# Finding a target elastic constant C44 among crystals with the rock-salt structure

Among 11 crystals with the rock-salt structure, I searched for one with an elastic constant C44 within 5.00 GPa of 48.96 GPa, calculating the candidates one at a time with MACE-MPA-0 in MACE.

For each candidate, the mean nearest-neighbour distance is already known from earlier calculations. I collect these values in the following table.

| candidate | mean nearest-neighbour distance (Å) |
|---|---|
| CuO | 2.11 |
| SnN | 2.45 |
| GaN | 2.13 |
| GeS | 2.73 |
| GeO | 2.39 |
| InS | 2.83 |
| NaCl | 2.86 |
| MgO | 2.13 |
| LaSe | 3.05 |
| FeN | 2.04 |
| CsH | 3.17 |

For crystals with the rock-salt structure, earlier results indicate that a larger mean nearest-neighbour distance mostly goes with a smaller value of elastic constant C44, and I chose the candidates with this in mind.

1. I started with NaCl, which gives 12.42 GPa.
2. The result lies below the target, so the next candidate was SnN, with a smaller mean nearest-neighbour distance of 2.45 Å. Its result is 50.66 GPa.

I therefore take this crystal as the answer to the search, after two runs in total.